This search covers 13 crystals of space group Amm2 and looks for a maximum zone-centre phonon frequency without LO shift of 193.0 cm⁻¹ within 20.0 cm⁻¹, using PET-OMAD-S as implemented in UPET for one candidate after another. For each candidate, the bulk modulus is known from earlier calculations and is given in the following table.

| candidate | bulk modulus (GPa) |
|---|---|
| HfVSi4 | 145.5 |
| Ca2GaIn | 34.2 |
| Mg7HgTe2Se6 | 42.5 |
| ZrHf3CN3 | 249.0 |
| V2Ru3MoSi3 | 233.2 |
| TiVSi4 | 144.7 |
| Mo2Si3Ge | 194.1 |
| TaW3N4 | 351.5 |
| VW2CN2 | 346.2 |
| HfTi3CN | 183.3 |
| Ti2TaPd3Ge3 | 168.3 |
| Zn4TeSe2S | 60.4 |
| Ca2CdSb | 38.3 |

Among crystals of space group Amm2, a higher bulk modulus mostly goes with a higher maximum zone-centre phonon frequency without LO shift, according to earlier results. This tells us where to look first.

First up is TiVSi4, with a result of 470.3 cm⁻¹.

That is too high, so next we take a crystal with a lower bulk modulus: Ca2GaIn, whose bulk modulus is 34.2 GPa. It gives 194.9 cm⁻¹.

This is close enough: Ca2GaIn gives 194.9 cm⁻¹.